Which of 14 crystals of space group R-3m has a Young's modulus of 227.76 GPa, within 10.00 GPa? Candidates are calculated one by one, using PET-OMat-S in UPET. For each candidate, the volume per atom from previous calculations is tabulated below.

```
candidate,volume per atom (Å³)
AlGaAu2O4,12.0
NiAgRu2,14.0
PtSn3Se2S6,24.6
Al4Ni2AgRu,13.5
NbCrN2,9.8
LuNbC2,12.7
In2Fe3,16.1
Ta4NbC5,11.3
CoNi2Pt,12.3
GeSn4Te5,31.6
Al2TeS,21.3
HfTi2V2N5,9.8
Cu2SbBr,19.9
Sn5Se4S,27.2
```

For crystals of space group R-3m, previous results indicate that the Young's modulus is mostly lower where the volume per atom is larger. The choice of the next candidate follows this trend.

The first calculation, for Al2TeS, yields 64.36 GPa. The value falls short of the target. We therefore moved to LuNbC2, whose volume per atom is smaller at 12.7 Å³, and obtained 366.68 GPa. From the last two results, a linear estimate puts the target at a volume per atom of roughly 16.7 Å³. Among those left, In2Fe3 is nearest with 16.1 Å³. It yielded 90.67 GPa. The last two results, joined by a straight line, point to a volume per atom of about 14.4 Å³. NiAgRu2, with 14.0 Å³, is the closest remaining candidate and gives 222.31 GPa. That matches the target of 227.76 GPa, so this is the crystal being looked for.